## Searching crystals of space group P2_1/m that contain oxygen for a chosen density

We look for a crystal among 9 crystals of space group P2_1/m that contain oxygen with a density of 7.374 g/cm³, to within 0.200 g/cm³. Each candidate is calculated separately, using r2SCAN in VASP. For every candidate, the mean atomic mass is known beforehand and given below.

```
candidate  mean atomic mass (u)
KClO3                        25
KIO3                         43
LuAlO3                       50
HfSnO4                       60
MgSnO2                       44
Hf2N2O                       80
CaAl2O4                      23
YScO3                        36
MgCuO2                       30
```

To choose the next candidate, the workflow relies on earlier results for crystals of space group P2_1/m that contain oxygen: in these, a higher mean atomic mass mostly comes with a higher density.

The first candidate is Hf2N2O, and its density comes out as 10.818 g/cm³. The target lies below this result, so the search continues with HfSnO4, which has a lower mean atomic mass of 60 u. It yields 8.647 g/cm³. From a straight line through the last two points, the target should lie near a mean atomic mass of 48 u. Among the remaining candidates, LuAlO3 (50 u) is closest, and it yields 7.505 g/cm³. That settles it after three runs: this crystal is the one we were looking for.